**Finding the pressure at which MgAl2SnO6 (R32) reaches a target band gap**

We seek the pressure at which the band gap of MgAl2SnO6 (R32) reaches 3.43 eV within 0.01 eV, using calculations with HSE06@PBE in GPAW. Before the calculations, each structure was relaxed with r2SCAN. Computations were restricted to 0, 4, 8 and 12 GPa.

At 4 GPa, the first run yields 3.36 eV. The value is too low. Since a single run gives no direction, a second run follows at 0 GPa, giving 3.30 eV. A straight line through the last two runs reaches the target at about 8.7 GPa. The nearest available setting, 8 GPa, gives 3.43 eV. This meets the target within tolerance, which ends the search.